### Candidates among crystals that contain aluminium for a required maximum zone-centre phonon frequency without LO shift

A maximum zone-centre phonon frequency without LO shift of 209.64 cm⁻¹, within 4.00 cm⁻¹, was sought among 9 crystals that contain aluminium by calculating one candidate at a time with EAM in LAMMPS. For all candidates, the mean atomic mass is known in advance, as listed below.

```
candidate          mean atomic mass (u)
Al7Co (C2/m)                      30.98
Al5Ag3 (P4/mmm)                   57.31
TaAl6Cu (P4/mmm)                  50.80
TaAlWMo (F-43m)                  121.93
TiAlCu (Imma)                     46.13
TiAlPt4 (F-43m)                  142.53
AlNiWMo (F-43m)                   91.37
Ti2AlCu (P3m1)                    46.57
Al6CuPt2 (I4/mmm)                 68.40
```

Earlier results for crystals that contain aluminium show that those with a higher mean atomic mass mostly have a lower maximum zone-centre phonon frequency without LO shift. This relation was used to guide the choice of candidates. The calculation for Al6CuPt2, taken first, gave 290.80 cm⁻¹. Too high a result led to the choice of a crystal with a higher mean atomic mass, namely TaAlWMo (121.93 u), which yielded 282.06 cm⁻¹. As the value exceeded the target, TiAlPt4, whose mean atomic mass is higher at 142.53 u, was calculated next and gave 211.38 cm⁻¹. This crystal was therefore identified as the one sought, after three runs.